The question is which of 10 films with (11-20) faces that contain bismuth has an ionisation energy of 3.917 eV, within 0.030 eV. The ionisation energy is calculated with PBE in SIESTA, one candidate at a time.

Earlier calculations provide the mean nearest-neighbour distance of all candidates, as summarized below.

| candidate | crystal structure | film | mean nearest-neighbour distance (Å) |
|---|---|---|---|
| CaMg2Bi2(11-20) | P-3m1 | 4.7 Å | 2.9898 |
| Lu2Sc2BiSb2P(11-20) | – | 9 Å, P at the surface | 2.7474 |
| NaBiTe2(11-20) | R-3m | 9.0 Å | 3.0169 |
| Bi(11-20) | R-3m | 6.9 Å | 2.9756 |
| MgTiNi2Bi2(11-20) | R3m | 4.3 Å | 2.4471 |
| Y2ScBiN4(11-20) | – | 8 Å, Bi at the surface | 2.2056 |
| Mg3Bi2(11-20) | P-3m1 | 9.3 Å | 2.9627 |
| Lu2Sc2BiSb2As(11-20) | – | 9 Å, As at the surface | 2.8234 |
| CaMg2BiAs(11-20) | – | 10 Å, As at the surface | 2.8068 |
| Ga4BiSbP2(11-20) | – | 8 Å, Bi at the surface | 2.4569 |

For films with (11-20) faces that contain bismuth, earlier results link a larger mean nearest-neighbour distance with a higher ionisation energy in most cases, which indicates where to look next. For Lu2Sc2BiSb2P(11-20), the first candidate, the result is 3.883 eV. This is too low, so a crystal with a larger mean nearest-neighbour distance is next: CaMg2BiAs(11-20), with 2.8068 Å. It gives 3.631 eV. The result for CaMg2BiAs(11-20) moved away from the target, against the rule of thumb, so the mean nearest-neighbour distance is not all that matters. The search continues. The next candidate, Bi(11-20), has a larger mean nearest-neighbour distance of 2.9756 Å, chosen because the last result was too low. Its result is 4.302 eV. Joining the last two points by a straight line gives about 2.8787 Å as the mean nearest-neighbour distance for the target. Among those left, Lu2Sc2BiSb2As(11-20) at 2.8234 Å is nearest, with a result of 3.858 eV. The value is too low, which points to a larger mean nearest-neighbour distance. The next candidate, Mg3Bi2(11-20) at 2.9627 Å, gives 3.909 eV. With this result the crystal sought is found, and no further candidates are examined.